### Searching crystals that contain tantalum for a given formation energy

One of 13 crystals that contain tantalum is to be found whose formation energy is −1.27 eV/atom, to within 0.10 eV/atom. MACE-MPA-0 calculations in MACE treat one candidate at a time. Table: mean nearest-neighbour distance for each candidate, from earlier calculations.

| candidate | structure | mean nearest-neighbour distance (Å) |
|---|---|---|
| TiTaN2 | P-3m1 | 2.1765 |
| HfTa3Nb2N6 | P3m1 | 2.2063 |
| TaNb2CrN4 | R-3m | 2.1493 |
| TaCoMo | P3m1 | 2.6556 |
| Ta3NiSi4 | Pm | 2.4226 |
| TaNb2VC2 | Cm | 2.1259 |
| ZrHfTa2O8 | P-4m2 | 2.0559 |
| TiTaAl3Co3 | R-3m | 2.6471 |
| Ba2TaRuO6 | P4/mmm | 2.1784 |
| NaLaTa2O6 | Fm-3m | 2.1780 |
| Ta2Al12WMo | Pmmm | 2.6550 |
| TaBi2SbO8 | Immm | 2.0629 |
| Ta2Al3C4 | P6_3/mmc | 2.0433 |

Since earlier results for crystals that contain tantalum mostly pair a larger mean nearest-neighbour distance with a higher formation energy, the search is guided by the mean nearest-neighbour distance.

For HfTa3Nb2N6, the first candidate, the formation energy is −1.09 eV/atom. The value exceeds the target, so the choice moves to a smaller mean nearest-neighbour distance. TiTaN2 (2.1765 Å) gives −1.25 eV/atom. TiTaN2 meets the target of −1.27 eV/atom with −1.25 eV/atom, after two runs.